This entry searches 11 crystals that contain fluorine for one with a band gap of 3.835 eV, within 0.100 eV. Candidates are calculated one by one with LDA in ABINIT.

The table below gives the volume per atom of every candidate. These values come from earlier calculations.

```json
[
  {"candidate": "PbF2", "structure": "fluorite", "volume per atom (Å³)": 16.4},
  {"candidate": "Sr3CaF8", "structure": "Pm-3m", "volume per atom (Å³)": 14.5},
  {"candidate": "LiF", "structure": "rock salt", "volume per atom (Å³)": 7.4},
  {"candidate": "SrCaF4", "structure": "P4/mmm", "volume per atom (Å³)": 13.8},
  {"candidate": "LiBr2F", "structure": "P4/mmm", "volume per atom (Å³)": 20.1},
  {"candidate": "KHF2", "structure": "I4/mcm", "volume per atom (Å³)": 12.1},
  {"candidate": "BaIF", "structure": "P4/nmm", "volume per atom (Å³)": 26.7},
  {"candidate": "NaF", "structure": "rock salt", "volume per atom (Å³)": 11.4},
  {"candidate": "CaPbF6", "structure": "Fm-3m", "volume per atom (Å³)": 19.1},
  {"candidate": "BaPbF4", "structure": "P4/mmm", "volume per atom (Å³)": 17.4},
  {"candidate": "BaF2", "structure": "fluorite", "volume per atom (Å³)": 18.5}
]
```

For crystals that contain fluorine, earlier results indicate that the band gap is mostly smaller where the volume per atom is larger. The search uses this to decide which candidate to try. First candidate: LiF, with 9.751 eV. The result is above the target. CaPbF6 has a larger volume per atom (19.1 Å³) and is tried next. It gives 3.767 eV. This crystal meets the target. Done.